**Finding a crystal with a specified ionisation energy among films that contain yttrium**

An ionisation energy of 4.19 eV, with a tolerance of 0.10 eV, is to be found among 12 films that contain yttrium. Each candidate is calculated separately with PBE in VASP. Values of mean nearest-neighbour distance known from earlier calculations are listed below for each candidate:

```
candidate         crystal structure                    film  mean nearest-neighbour distance (Å)
Y2ScNbO7(010)                    Cm                  14.4 Å                                 1.97
Y2HfO5(001)                    Cmcm                  16.3 Å                                 2.11
LuYO3(11-20)                  P-3m1                   3.6 Å                                 2.09
Y2Pt2BiSb(11-20)                R3m                   4.7 Å                                 2.72
Y3Sc5Ga2N10(100)                  –  8 Å, Ga at the surface                                 2.06
YSc2Al2InN6(010)                  –  7 Å, Al at the surface                                 2.18
YSc4N5(010)                    Immm                   9.2 Å                                 2.22
YScO3(11-20)                   P3m1                   5.3 Å                                 2.05
Y2Si2O7(110)                   C2/m                  16.3 Å                                 1.75
Y2SO2(11-20)                  P-3m1                   5.7 Å                                 2.31
Y2Al2SO5(11-20)                   –  11 Å, S at the surface                                 1.99
LaYO3(11-20)                   P3m1                   7.6 Å                                 2.22
```

Among films that contain yttrium, ionisation energy mostly falls as mean nearest-neighbour distance rises according to earlier results. This trend was used to pick the next candidate.

The search begins with Y2Pt2BiSb(11-20). Its ionisation energy comes out as 3.48 eV. As the result is below the target, Y2SO2(11-20) was chosen next for its smaller mean nearest-neighbour distance (2.31 Å). This gives 4.19 eV. This crystal is thus the one that was sought, found after two runs.